Candidates for a target electron affinity among films with (010) faces

This memo records a search among 12 films with (010) faces for an electron affinity of 0.70 eV within 0.10 eV, calculating one candidate at a time with LDA in SIESTA. The crystal structures were relaxed beforehand with a different method, PBEsol.

Known band gaps of the candidates, from earlier calculations, are as follows.

\begin{tabular}{lrrr}
\hline
candidate & crystal structure & film & band gap (eV) \\
\hline
NbVO5(010) & Cm & 3.7 Å & 2.2 \\
Ge3TeSeS(010) & Cm & 5.9 Å & 0.6 \\
CaF2(010) & Pnma & 8.9 Å & 7.0 \\
YScInN3(010) & Imm2 & 7.0 Å & 1.1 \\
MgSiP2(010) & Pna2\_1 & 12.1 Å & 1.6 \\
MgZn3O4(010) & Cm & 4.9 Å & 2.1 \\
Mg5ZnO6(010) & Cmmm & 12.7 Å & 2.7 \\
Cd3HgTe4(010) & Cm & 6.9 Å & 1.8 \\
TlBiCl4(010) & Cmmm & 5.1 Å & 2.2 \\
MnZnCdTe3(010) & Imm2 & 8.8 Å & 0.4 \\
Zn2SeS(010) & Cm & 5.8 Å & 2.8 \\
CsPbBr3(010) & Pnma & 9.1 Å & 3.1 \\
\hline
\end{tabular}

Guide for films with (010) faces: a larger band gap mostly means a smaller electron affinity, according to earlier results. MgSiP2(010) is calculated first. Its electron affinity is 3.97 eV. Since the value exceeds the target, CaF2(010) is chosen next for its larger band gap of 7.0 eV. Result: 0.76 eV. This crystal is the one sought. The search is complete.